Using Quantum ESPRESSO at the PBE level, we searched for the pressure giving TaNb5N6 (R32) a mean nearest-neighbour distance of 2.2095 Å, within 0.0009 Å. The settings open to us are limited to 0, 3, 6 and 9 GPa.

Starting at 3 GPa, we obtain 2.2214 Å. The current value is too high. As pressure usually brings the atoms closer together, 9 GPa is the sensible next step, and it gives 2.2091 Å. Close enough to 2.2095 Å, so the search is complete. Interpolated between the runs, 8.80 GPa would give 2.2095 Å exactly.